Finding a target volume per atom for HfN (rock salt) by varying the share of Hf replaced by Zr

We want to find the share of Hf replaced by Zr at which HfN (rock salt) has a volume per atom of 11.63 Å³, allowing 0.03 Å³ either way. Each run is a calculation with r2SCAN in VASP. Runs are available at 0, 25, 50, 75 and 100 % and at no other settings.

A first calculation at 100 % yields 12.07 Å³. The value from the first run, made at the end of the range, is too high. The remaining settings all lie on one side, so 75 % comes next. It yields 11.92 Å³. The straight line through our last two points crosses the target near 27 %. Running at 25 %, the closest setting, gives 11.63 Å³. That is within the tolerance, and no further runs are needed.

The table below lists every run described above, in the order in which it was made.

| share replaced (%) | volume per atom (Å³) |
|---|---|
| 100 | 12.07 |
| 75 | 11.92 |
| 25 | 11.63 |